Among 11 crystals that contain nickel, the one with a maximum zone-centre phonon frequency without LO shift of 190.08 cm⁻¹, within 5.00 cm⁻¹, is sought. The maximum zone-centre phonon frequency without LO shift is calculated for one candidate at a time with MACE-MPA-0 in MACE. For all candidates, the mean atomic mass is available beforehand. The values are listed below.

| candidate | mean atomic mass (u) |
|---|---|
| ZnAl2Ni (P2_1/m) | 44.51 |
| Ni3Si2Ge (Pmm2) | 50.81 |
| La2AlNiO6 (P4/mmm) | 45.95 |
| MnFeCo2Ni4 (Pmm2) | 57.93 |
| Ni2CuAg (F-43m) | 72.20 |
| Mn2CoNi (P4/mmm) | 56.88 |
| CoNi3 (Cu3Au type) | 58.75 |
| Ni2CuSn (Pmm2) | 74.91 |
| NiAu2Pt (P2/m) | 161.93 |
| Fe3CoNi3 (Imm2) | 57.51 |
| Al3NiRhRu (P4mm) | 57.27 |

In earlier results for crystals that contain nickel, the mean atomic mass and the maximum zone-centre phonon frequency without LO shift mostly change in opposite directions. This relation, limited to crystals that contain nickel, served as a guide in the search.

1. The first candidate is Al3NiRhRu, for which a maximum zone-centre phonon frequency without LO shift of 344.76 cm⁻¹ is obtained.
2. As the value exceeds the target, a candidate with a higher mean atomic mass is chosen, namely Ni2CuSn (74.91 u), which yields 220.47 cm⁻¹.
3. This result is too high, so a crystal with a higher mean atomic mass is taken next: NiAu2Pt, with a mean atomic mass of 161.93 u. It gives 187.94 cm⁻¹.

As this value lies within the tolerance of the target, the search among the crystals was concluded with this candidate.